Pressure needed for a given density in AgAuPdBi (R-3m)

We search for the pressure that brings the density of AgAuPdBi (R-3m) to 15.220 g/cm³. The tolerance is 0.090 g/cm³. All runs use r2SCAN in the unnamed code. We can run at 0, 5, 10 and 20 GPa. No other settings are possible.

We start at 0 GPa. The result is 13.344 g/cm³. The value so far is too low. We know that pressure raises the density. This points to 10 GPa as the next setting. It gives 14.392 g/cm³. A straight line through the two latest points suggests 17.9 GPa. Running at 20 GPa, as close as the settings allow, gives 15.197 g/cm³. This is within the tolerance of the target, 15.220 g/cm³. The search ends here, after three runs.